Target: ionisation energy = 6.6 eV ± 0.2 eV. Candidates: 10 films with (010) faces. Method: RPBE in SIESTA 5.4.2, one candidate per run. Before the calculations reported here, each structure was relaxed using PBE.

For each candidate, the band gap is available from earlier calculations. The values are these:

| candidate | crystal structure | film | band gap (eV) |
|---|---|---|---|
| ScAl3Ga2N6(010) | C2/m | 13.4 Å | 0.497 |
| ZrO2(010) | P2_1/c | 7.9 Å | 2.332 |
| Na3ScCl6(010) | P2_1/c | 10.8 Å | 3.256 |
| YSc2N3(010) | C2/m | 14.8 Å | 0.154 |
| GaCuTeSe(010) | Cc | 12.5 Å | 0.986 |
| Sc2TiSiO7(010) | Cm | 13.2 Å | 3.705 |
| NbVO5(010) | Cm | 5.6 Å | 2.093 |
| Ba3Cd2As4(010) | C2/m | 4.7 Å | 0.632 |
| GeSnN2(010) | Ima2 | 3.9 Å | 1.038 |
| Ge2N2O(010) | Cmc2_1 | 5.8 Å | 1.505 |

In earlier results for films with (010) faces, the ionisation energy mostly rises with the band gap: a larger band gap goes with a higher ionisation energy. The candidates are chosen accordingly.

Ba3Cd2As4(010) is calculated first. Its ionisation energy is 2.3 eV. Since the value lies below the target, Na3ScCl6(010) is chosen for its larger band gap of 3.256 eV. It yields 6.7 eV. The tolerance is met, and this crystal is the one looked for. The search took two runs.